At which pressure does the density of RuMo2Si6 (P-3m1) reach 5.84 g/cm³, within 0.01 g/cm³? Calculations with MACE-MPA-0 in MACE 0.3.16 answer this. Calculations are available only at 0, 1.5, 3 and 6 GPa.

At 0 GPa, the first result is 5.73 g/cm³. So far the value is too low, and pressure raises the density. This points to 1.5 GPa, which gives 5.79 g/cm³. A linear estimate from the last two runs puts the target near 2.8 GPa. The closest setting available is 3 GPa, which gives 5.84 g/cm³. The target 5.84 g/cm³ is met within the tolerance, which ends the search after three runs.

All runs described above, in order of execution:

```
pressure (GPa)  density (g/cm³)
0                          5.73
1.5                        5.79
3                          5.84
```